The question addressed here is what strain along [010] under uniaxial stress gives W3MoSe8 (Pmm2) an effective hole mass of 0.727 mₑ, to within 0.010 mₑ. Each step is a calculation with PBE+D3(BJ), carried out in VASP. The available settings are limited to -3, -1.5, 0, +1.5 and +3 %.

The first run, at 0 %, gives 0.866 mₑ. As the result exceeds the target and one run cannot indicate the way to go, a further calculation is done at +3 %, with a result of 0.996 mₑ. A straight line through the last two runs reaches the target at about -3.2 %. The nearest available setting is -3 %, which gives 0.730 mₑ. This is within the tolerance of the target, so the search ends here.

Below is a complete list of the runs described in this section, in chronological order.

| strain (%) | hole mass (mₑ) |
|---|---|
| 0 | 0.866 |
| 3 | 0.996 |
| -3 | 0.730 |